# Sheets that contain iodine: locating a target electron affinity

The target is an electron affinity of 3.41 eV, within 0.04 eV, among 12 sheets that contain iodine. Each candidate is calculated in turn with HSE06@PBE, using GPAW. All structures were first relaxed with PBE+D3(BJ). Earlier calculations give the band gap of each candidate, as listed below.

```
candidate                            form  band gap (eV)
InAgI4                           2 layers          1.443
SbAsI6                       single layer          2.695
MgHgI4                       single layer          2.927
NbI2O                        single layer          1.641
PbI2                             2 layers          3.086
CaPb3I8                          2 layers          3.403
CdI2       turned 180°, I over a deeper I          3.153
BiI3                             2 layers          3.139
BiSbI6                           3 layers          2.781
BiSbS2I2                     single layer          2.440
BiIO                             3 layers          2.314
MgZnI4                           2 layers          2.863
```

In earlier results for sheets that contain iodine, crystals whose band gap is larger mostly had a smaller electron affinity. The search follows this rule within the family. The search opens with PbI2, whose electron affinity comes out as 3.59 eV. With the result too high, CaPb3I8 is chosen for its larger band gap of 3.403 eV. It returns 3.38 eV. With this result, the crystal sought has been found, and the search stops after two runs.